Among 10 films that contain lithium, one with an ionisation energy of 5.07 eV ± 0.08 eV is to be found. HSE06 calculations in VASP are made for one candidate at a time. The calculations were done on structures that had previously been relaxed with PBEsol. Values of band gap, known for each candidate from previous calculations, are summarised in the following table.

| candidate | crystal structure | film | band gap (eV) |
|---|---|---|---|
| RbLiSe(100) | P4/nmm | 6.8 Å | 2.68 |
| LiNbS2(11-20) | P6_3/mmc | 8.3 Å | 0.65 |
| LiBeAs(100) | P4/nmm | 11.2 Å | 1.84 |
| Li3Bi(0001) | P6_3/mmc | 8.5 Å | 1.42 |
| LiScTe2(11-20) | R3m | 9.2 Å | 1.55 |
| LiAlO2(001) | P4_12_12 | 7.8 Å | 5.40 |
| LiSbTe2(100) | P-42_1m | 7.3 Å | 1.29 |
| Li2Se(111) | antifluorite | 17.2 Å | 4.03 |
| Li2SnN2(11-20) | P-3m1 | 8.1 Å | 1.66 |
| KLi3Mg4N4(101) | – | 12 Å, K at the surface | 0.43 |

Among films that contain lithium, a larger band gap has mostly been found together with a higher ionisation energy in earlier results. The choice of the next candidate was guided by this. LiBeAs(100) is calculated first, and its ionisation energy comes out as 4.52 eV. Since the value is too low, a larger band gap is looked for. Li2Se(111) (4.03 eV) is chosen and gives 5.16 eV. Too high a value is found, so the search moves to a smaller band gap. For RbLiSe(100), with 2.68 eV, 4.58 eV is obtained. Search outcome: no match. According to the guiding rule and the values computed so far, the wanted crystal should have a band gap in the range 2.68 eV to 4.03 eV. No candidate left untested falls within this range. The closest value, 5.16 eV, was given by Li2Se(111).